### Finding the biaxial strain in the (001) plane that gives Ti4CN3 (Cmmm) a set in-plane stress

We look for the biaxial strain in the (001) plane that brings the in-plane stress of Ti4CN3 (Cmmm) to −6.1 GPa, to within 1.0 GPa, with r2SCAN calculations run in VASP 6.6.1. Runs can be done only at -2, -1, +1 and +2 %.

At +2 %, the first result is 11.5 GPa.

The current result is too high. Because more stretching needs more tensile stress, the step goes to −1 %. It gives −6.4 GPa. The target is met at −1 %, with −6.4 GPa, after two runs in total.